Task: find the biaxial strain in the (0001) plane at which the volume per atom of Al4Ni3Cu (R-3m) reaches 12.16 Å³, within 0.04 Å³. Calculations with PBEsol in VASP 6.6.1 answer this. Runs are possible only at -2, -1, 0, +1 and +2 %.

Run one: 0 %, giving 11.98 Å³. So far the result is too low, and stretching a crystal usually gives it more volume. That points to +2 %, which gives 12.36 Å³. The last two results, joined by a straight line, point to about +0.9 %. At +1 %, the closest setting, the value is 12.17 Å³. This lies within the tolerance. Done in three runs.